Question: what biaxial strain in its plane gives SnPHS3 (single layer) a band gap of 3.69 eV, within 0.01 eV? The runs below use GLLB-SC as implemented in GPAW 26.7.0. The crystal structures were relaxed beforehand with PBEsol. The settings I can compute are limited to 0, +0.8, +1.6 and +2.4 %.

At 0 %, the result is 3.52 eV. My first run used the setting at one end of the range, and its result came out too low. That leaves only settings on one side, so I ran +0.8 % next, which gives 3.57 eV. From a straight line through the last two points, the target lies at roughly +2.72 %. I use +2.4 % and get 3.69 eV. The value is close enough to 3.69 eV, so I end the search after three runs.